Search over strain along [001] under uniaxial stress for a target c-axis phonon-limited resistivity at 300 K in LaMg (CsCl type)

For LaMg (CsCl type), the goal is a c-axis phonon-limited resistivity at 300 K of 59.06 μΩ cm within 0.10 μΩ cm, and the strain along [001] under uniaxial stress that gives it is sought through r2SCAN calculations in the unnamed code. The available settings were limited to -2, -1, +1 and +2 %.

The search begins at -1 %, with a result of 62.19 μΩ cm. The result lies above the target. To find out which way to move, the next run is made at +1 %, which gives 59.40 μΩ cm. The last step went the right way but not far enough, so the next run is at +2 %, further on. It gives 58.69 μΩ cm. Between +1 % and +2 %, two neighbouring settings, the result passes through 59.06 μΩ cm, but neither one lies within the tolerance. The nearest result is 59.40 μΩ cm for +1 %. A straight line between them would reach the target at roughly +1.5 %.